For PdTe (NiAs type), I searched for the biaxial strain in the (0001) plane that gives a basal-plane phonon-limited resistivity at 300 K of 26.22 μΩ cm within 0.10 μΩ cm, using calculations with PBEsol in the unnamed plane-wave code. I could only run the calculations at -1.5, -0.75, 0, +0.75 and +1.5 %.

At 0 %, where I began, the value came out as 25.24 μΩ cm. The value was below the target, but with only one run I did not know in which direction to change the setting. I therefore tried +0.75 % next and got 24.71 μΩ cm.

A straight line through the last two runs reaches the target at about -1.39 %. The nearest setting I could use was -1.5 %, and it gave 27.60 μΩ cm. I drew a straight line through my last two results, which crosses the target near -0.43 %. The nearest setting available was -0.75 %, giving 26.18 μΩ cm. Because this result is within the tolerance of the target, I did not need any further runs.

All of the runs from this section are summarised below in the order they were made.

| strain (%) | basal-plane phonon-limited resistivity at 300 K (μΩ cm) |
|---|---|
| 0 | 25.24 |
| 0.75 | 24.71 |
| -1.5 | 27.60 |
| -0.75 | 26.18 |